On the biaxial strain in the (0001) plane required for a given strain normal to the plane of CrFe3O6 (R3)

For CrFe3O6 (R3), the biaxial strain in the (0001) plane is sought at which the strain normal to the plane comes to 1.81 %, within 0.20 %. Each run is a calculation with PET-OMat-S in UPET 0.3.1. The set of settings at which calculations were possible is limited to -2, -1, +1 and +2 %.

A first run is made at +2 %, giving -1.73 %. At this stage the result is too low. It is known that a crystal that is stretched in a plane usually gets thinner across it, and the search therefore moves to -1 %. This setting gives 0.94 %. A linear estimate from the last two runs places the target near -2.0 %. The closest setting that can be used is -2 %, and there the value is 1.95 %. This value meets the target of 1.81 % within the tolerance, so no further runs are required.

The complete sequence of runs is given in the table that follows, beginning with the earliest.

| strain (%) | normal strain (%) |
|---|---|
| 2 | -1.73 |
| -1 | 0.94 |
| -2 | 1.95 |